# Finding the share of Si replaced by Hf that sets the density of Si3GeO8 (C2/m)

This search finds the share of Si replaced by Hf for which the density of Si3GeO8 (C2/m) equals 7.8 g/cm³ within 0.2 g/cm³. Calculations: PBEsol, Quantum ESPRESSO. We can only run the calculations at 0, 33.3, 66.7 and 100 %.

A first calculation at 33.3 % returns 6.5 g/cm³. This is too low. One run does not show which way to go, so we try 66.7 %. It gives 7.8 g/cm³. That matches 7.8 g/cm³ within the tolerance, and the search is done.